This search looks for the pressure at which the mean nearest-neighbour distance of TiSnPb2O6 (P4/mmm) hits 2.131 Å to within 0.001 Å, using PET-OMAD-S as implemented in UPET. Calculations can be done at 0, 2, 4 and 6 GPa, and at no other setting.

The first run, at 2 GPa, gives 2.123 Å. Our last value was too low, and since pressure usually brings the atoms closer together, we know where to look next. The run at 0 GPa gives 2.131 Å. The result lies within the tolerance, and we stop the search at this point.